Finding the biaxial strain in the (0001) plane that gives Ti4AlN3 (P6_3/mmc) a chosen volume per atom

The question now is at which biaxial strain in the (0001) plane the volume per atom of Ti4AlN3 (P6_3/mmc) reaches 10.7 Å³, to within 0.1 Å³. I answer it with PBEsol calculations in Quantum ESPRESSO. Runs are possible at -2, -1, 0, +1 and +2 %, and at no other settings.

At 0 % I obtain 11.1 Å³.

Since the value is too high and stretching a crystal usually gives it more volume, I shift to −2 %. The result there is 10.7 Å³.

That is within the tolerance, so I stop here.